Target ionisation energy among films with (10-10) faces that contain oxygen

Search over 9 films with (10-10) faces that contain oxygen for an ionisation energy of 5.745 eV within 0.100 eV. Method: PBE in SIESTA 5.4.2, one candidate per run. Earlier calculations give the band gap of each candidate:

| candidate | crystal structure | film | band gap (eV) |
|---|---|---|---|
| MgZn3Cd2O6(10-10) | – | 10 Å, Cd at the surface | 1.20 |
| MgZnO2(10-10) | R-3m | 5.3 Å | 1.37 |
| MgZn3CdHgO6(10-10) | – | 10 Å, Hg at the surface | 1.33 |
| BeO(10-10) | wurtzite | 11.7 Å | 6.13 |
| MgZn3CdGeO6(10-10) | – | 10 Å, Ge at the surface | 1.45 |
| HfSiO4(10-10) | P6_3mc | 5.1 Å | 4.59 |
| MgZn3CdCuO6(10-10) | – | 10 Å, Cu at the surface | 0.33 |
| AlAuO2(10-10) | P6_3/mmc | 12.7 Å | 0.30 |
| ZnO(10-10) | wurtzite | 5.7 Å | 1.60 |

Among films with (10-10) faces that contain oxygen, a larger band gap has mostly gone with a higher ionisation energy in earlier results, and the choice follows this.

Start with AlAuO2(10-10): 4.972 eV.

Too low. Next is ZnO(10-10), whose band gap is larger (1.60 eV). Result: 5.804 eV.

This crystal is therefore the answer, found after two runs.